Using PBEsol in Quantum ESPRESSO, we calculate the formation energy of candidates from a set of 15 crystals that contain hafnium, one at a time, until one lies within 0.0900 eV/atom of −1.9546 eV/atom. From earlier calculations we already know the mean nearest-neighbour distance of every candidate. The values are collected here:

| candidate | mean nearest-neighbour distance (Å) |
|---|---|
| Hf2P2S (P-3m1) | 2.579 |
| Hf2Cu (I4/mmm) | 2.802 |
| HfGa4O8 (C2/m) | 1.896 |
| Hf4BS2N (P-3m1) | 2.373 |
| ZrHf2GeO8 (Pmm2) | 2.004 |
| Zr3HfS8 (C2/c) | 2.507 |
| HfWO5 (Pm) | 1.894 |
| Hf6CN5 (C2/m) | 2.241 |
| ZrHfTaN3 (P3m1) | 2.217 |
| HfSi2GeO8 (Immm) | 1.829 |
| HfSnO4 (Pmmm) | 2.073 |
| ZrHf4TiN6 (C2/m) | 2.210 |
| SrHfS3 (cubic perovskite) | 2.666 |
| HfMo5N6 (C2/m) | 2.155 |
| Hf3TiO8 (Pm-3m) | 2.133 |

Within crystals that contain hafnium, earlier results link the two properties. Crystals with a larger mean nearest-neighbour distance mostly have a higher formation energy, and we pick the next candidate with this in mind.

1. We start with Hf2Cu, which gives −0.1669 eV/atom.
2. The value is above the target, so we go to a smaller mean nearest-neighbour distance. ZrHf4TiN6, with 2.210 Å, gives −1.9468 eV/atom.

This is the one we were looking for, found after two runs.